## Finding a crystal with a given maximum gap near the Fermi level among boron-doped crystals

Our task is to find a crystal. It should have a maximum gap near the Fermi level of 3.8 eV, within 0.1 eV. The candidates are 10 boron-doped crystals, and we calculate them one by one with PBEsol in GPAW. Before we start, let us look at what is known. Earlier calculations provide the distance to the site's neighbours of each candidate. The table lists them.

```
candidate  crystal structure                                                               defect  mean distance to neighbours (Å)
GeC                   P6_3mc    B-doped, −2% biaxial strain in the (0001) plane, cell of 32 atoms                            1.749
SiGe                    P3m1                                            B-doped, cell of 32 atoms                            2.126
Ge2TeS                    Cm                                            B-doped, cell of 36 atoms                            2.603
ZrSiC2                   R3m  B-doped, +3.6% biaxial strain in the (0001) plane, cell of 28 atoms                            1.974
Si3Ge5                    Cm                                            B-doped, cell of 32 atoms                            2.126
Ga3AlAs4               P-43m                                            B-doped, cell of 32 atoms                            2.144
C                    diamond                                            B-doped, cell of 54 atoms                            1.579
SiC                   P6_3mc                                            B-doped, cell of 48 atoms                            1.951
SiO2                I4_1/amd                                            B-doped, cell of 30 atoms                            1.813
Si3GeC4                 P3m1                                            B-doped, cell of 32 atoms                            1.958
```

Here is a useful pattern from earlier results. Among boron-doped crystals, the maximum gap near the Fermi level is mostly smaller when the distance to the site's neighbours is larger. This guides the search. The search starts at B-doped Si3GeC4. There the maximum gap near the Fermi level is 1.5 eV. This result is too low. So we pick a crystal with a smaller distance to the site's neighbours. We choose B-doped C, whose distance to the site's neighbours is 1.579 Å. It gives 3.8 eV. So this crystal matches the target of 3.8 eV. We can stop the search now.